Which of 11 crystals that contain mercury has a shear modulus of 8.08 GPa, within 0.80 GPa? We calculate the shear modulus for one candidate at a time, with SevenNet-0 in SevenNet. The table below shows the mean nearest-neighbour distance for each candidate, taken from earlier calculations.

| candidate | structure | mean nearest-neighbour distance (Å) |
|---|---|---|
| LuHgSn | half-Heusler | 2.9642 |
| Zn3Hg2Se5 | Imm2 | 2.5384 |
| Cd10Hg2Te10SeS | P1 | 2.7869 |
| MgHgO2 | R-3m | 2.0460 |
| CuAgHgSnTe4 | I-4 | 2.6864 |
| Zr4Cu4HgGe | Cmmm | 2.6277 |
| Rb2CdHgF6 | Fm-3m | 2.4532 |
| Sc4HgPb | P-6m2 | 2.9929 |
| Be3HgSe2S2 | P3m1 | 2.1988 |
| Cu5HgSbO6 | P-31c | 1.9774 |
| Ca2Hg3Sn | R-3m | 3.1837 |

The choice follows a trend from earlier results for crystals that contain mercury: a larger mean nearest-neighbour distance mostly comes with a lower shear modulus. Candidate one is Be3HgSe2S2. The calculation gives 28.06 GPa. The result lies above the target. The next candidate needs a larger mean nearest-neighbour distance. We take Ca2Hg3Sn (3.1837 Å) and get 8.11 GPa. That matches the target of 8.08 GPa, and we stop here after two runs.